## Setting the uniaxial stress of ReMo3S8 (Pmm2) through the strain along [100] under uniaxial stress

For ReMo3S8 (Pmm2), the aim is to find the strain along [100] under uniaxial stress at which the uniaxial stress becomes 1.6 GPa, within 0.2 GPa. This was done with PBE+D3(BJ), using GPAW. I should say that runs are possible at -1, -0.5, +0.5 and +1 % and at nothing in between.

I started at -0.5 %, which gave -0.9 GPa.

The value so far is too low. Since more stretching needs more tensile stress, the next setting belongs on the side that corrects this, so I tried +0.5 %, which gives 0.9 GPa.

The linear estimate from the two latest runs is about +0.89 %. At +1 %, the nearest setting available, the result was 1.7 GPa.

That meets the target within the tolerance, so there was no need to go further. In all, the search used three runs.

Here are all the runs described above, in the order I made them.

| strain (%) | uniaxial stress (GPa) |
|---|---|
| -0.5 | -0.9 |
| 0.5 | 0.9 |
| 1 | 1.7 |